### Finding the pressure that gives Zr2HfO6 (P-3m1) a chosen density

Using PBE in Quantum ESPRESSO, we look for the pressure that brings the density of Zr2HfO6 (P-3m1) to 7.680 g/cm³, within 0.010 g/cm³. Keep in mind that the settings are fixed in advance. Only 0, 2, 4 and 8 GPa can be used.

A first calculation at 0 GPa yields 7.589 g/cm³. We know that pressure raises the density. With the current value too low, this points to 4 GPa as the next setting, which gives 7.713 g/cm³. If we draw a straight line through the last two results, it meets the target at roughly 2.9 GPa. We use the closest setting, 2 GPa, and obtain 7.652 g/cm³. The search ends without a match. Between 2 GPa and 4 GPa the result passes 7.680 g/cm³, yet both values stay outside the tolerance. The best available choice is 2 GPa, which gives 7.652 g/cm³. A linear estimate places the target at about 2.9 GPa.

All runs described so far are summarised below, in the order in which they were performed.

\begin{tabular}{lr}
\hline
pressure (GPa) & density (g/cm³) \\
\hline
0 & 7.589 \\
4 & 7.713 \\
2 & 7.652 \\
\hline
\end{tabular}